Searching among crystals that contain magnesium for a given density

Which of 11 crystals that contain magnesium has a density of 8.0 g/cm³, to within 0.2 g/cm³? The density is calculated with PBEsol in VASP 6.6.1, one candidate at a time. We start from the following table, which gives the known mean atomic mass of each candidate.

```
candidate          mean atomic mass (u)
MgZnHgSe3 (P3m1)                   87.9
Lu2Mg (R32)                       124.7
Mg5Co9Sb7 (P-6)                    71.6
Mg6AsP2Br3 (R32)                   43.5
MgC2 (C2/c)                        16.1
Mg3ZnO4 (P-43m)                    25.3
Mg2HgC3N6 (C2/m)                   30.8
CaLi2MgAsPO8 (P3)                  22.3
MgSnO3 (Pca2_1)                    38.2
MgMn2CdO4 (Pm)                     38.8
MgHgSe2 (P3m1)                     95.7
```

Previous results for crystals that contain magnesium suggest that a higher mean atomic mass generally accompanies a higher density. The choice of candidate is guided by this.

Take MgHgSe2 first. Its calculated density is 5.8 g/cm³.

Since the value is too low, we choose Lu2Mg, with a higher mean atomic mass of 124.7 u, and obtain 7.9 g/cm³.

This is the crystal that meets the target of 8.0 g/cm³, and we stop after two runs.